Which of 13 crystals of four elements has a minimum direct gap of 0.70 eV, to within 0.03 eV? To answer this, the minimum direct gap is calculated with LDA in FLEUR MaX-R8.1 for one candidate at a time. Prior to these calculations, all structures were relaxed with rev-vdW-DF2.

For each candidate, the mean atomic mass is already available and is listed below.

| candidate | structure | mean atomic mass (u) |
|---|---|---|
| GeBi2Sb2Te7 | P3m1 | 136 |
| Mo4TeSe5S2 | P3m1 | 81 |
| PtSnSe3S | C2/m | 97 |
| GeBi3SbTe7 | P3m1 | 143 |
| ZnPbSeS | P3m1 | 96 |
| GeBi3SbSe7 | P3m1 | 115 |
| GeSnBi4Se8 | C2/m | 119 |
| AgBiSCl2 | Cmcm | 84 |
| Ge2SnTe2Se | P3m1 | 100 |
| Sc2GeSb2Se7 | P-3m1 | 80 |
| WMoSe3S | P3m1 | 91 |
| GeSnBi2Te5 | R3m | 139 |
| YInGe2Te5 | P3m1 | 110 |

The choice is guided by a trend in earlier results for crystals of four elements: those with a higher mean atomic mass mostly show a smaller minimum direct gap.

1. For AgBiSCl2, the first candidate, the calculation yields 0.96 eV.
2. To lower the result, the search moves to a higher mean atomic mass, selecting Ge2SnTe2Se (100 u). The value obtained is 0.46 eV.
3. The last two results, joined by a straight line, point to a mean atomic mass of about 92 u. This is best matched among the remaining candidates by WMoSe3S (91 u), for which the value is 1.41 eV.
4. On a linear estimate, the target should be met at a mean atomic mass near 98 u. PtSnSe3S, with a mean atomic mass of 97 u, is the nearest of the remaining crystals and gives 0.72 eV.

The result matches the target of 0.70 eV, so this crystal is the one sought.